# Candidate search by effective electron mass across crystals of three elements

This memo reports a search among 12 crystals of three elements for one with an effective electron mass of 0.777 mₑ, to within 0.030 mₑ. Candidates are calculated one after another with PBE using GPAW 26.7.0. From earlier calculations, the minimum direct gap of each candidate is:

\begin{tabular}{lrr}
\hline
candidate & structure & minimum direct gap (eV) \\
\hline
AgPN2 & I-42d & 2.551 \\
KH3F4 & R-3c & 7.299 \\
Li3PS4 & I-42m & 2.773 \\
Na3Li3Sb2 & P3m1 & 0.927 \\
GeSn2N4 & Pm & 0.334 \\
Tl3BiF6 & Fm-3m & 2.630 \\
Na5ICl4 & P4/mmm & 2.850 \\
Zr3GeO8 & Immm & 2.069 \\
MgGeN2 & P2\_1/c & 2.293 \\
SnTe2O6 & Pa-3 & 3.313 \\
CuInS2 & R-3m & 0.981 \\
ScTaO4 & I4\_1md & 3.437 \\
\hline
\end{tabular}

Within crystals of three elements, the minimum direct gap and the effective electron mass have tended to rise together: those with a larger minimum direct gap mostly have a larger effective electron mass. This informs the choice.

A first calculation for ScTaO4 returns 0.948 mₑ. That is too high, so a crystal with a smaller minimum direct gap is next: AgPN2, with a minimum direct gap of 2.551 eV. It gives 0.427 mₑ. A straight line through the last two results puts the target at a minimum direct gap of about 3.146 eV. Of the remaining candidates, SnTe2O6 comes nearest (3.313 eV), and it gives 0.497 mₑ. Search status: closed without a match. Based on the results so far and the rule guiding the search, the wanted crystal should have a minimum direct gap between 3.313 eV and 3.437 eV. None of the untried candidates falls in that range. The closest result was that of ScTaO4, at 0.948 mₑ.